This report covers a search among 14 crystals that contain indium for a maximum zone-centre phonon frequency without LO shift of 765 cm⁻¹ within 20 cm⁻¹. Each candidate is calculated separately with r2SCAN in the unnamed plane-wave code.

The candidates and their mean nearest-neighbour distances, as obtained in earlier calculations, are listed here.

| candidate | structure | mean nearest-neighbour distance (Å) |
|---|---|---|
| ScIn2BN4 | P3m1 | 1.9194 |
| MgGaInO4 | Imma | 2.0212 |
| GaInTe2 | I4/mcm | 2.8369 |
| InSe | Pnnm | 2.6476 |
| ScInTe2 | R-3m | 3.0586 |
| InAgO2 | R-3m | 2.1079 |
| InSb | Pa-3 | 2.8181 |
| Y2InN3 | P-3m1 | 2.3978 |
| Ca2In2O5 | Pmm2 | 2.0776 |
| GaInO3 | Cm | 1.9367 |
| Sc2AlIn2N5 | R3m | 2.2157 |
| In7CuAu4 | P-43m | 2.7825 |
| Ga2In5As7 | R3m | 2.5661 |
| LaIn2BiO6 | R32 | 2.1820 |

The choice of candidates follows a trend seen earlier for crystals that contain indium. Where the mean nearest-neighbour distance is larger, the maximum zone-centre phonon frequency without LO shift is mostly lower.

The first candidate is ScInTe2. Its maximum zone-centre phonon frequency without LO shift comes out as 236 cm⁻¹.

The result is too low. Y2InN3, with a smaller mean nearest-neighbour distance (2.3978 Å), follows and gives 577 cm⁻¹.

The last two results, joined by a straight line, point to a mean nearest-neighbour distance of roughly 2.0335 Å. Next: MgGaInO4 (2.0212 Å), result 647 cm⁻¹.

Too low. Moving to a smaller mean nearest-neighbour distance, ScIn2BN4 (1.9194 Å) is calculated and yields 1249 cm⁻¹.

Fitting a straight line to the last two results gives a mean nearest-neighbour distance near 2.0012 Å. GaInO3, with 1.9367 Å, is closest among those left and returns 757 cm⁻¹.

This crystal meets the target, and no further candidates need to be checked.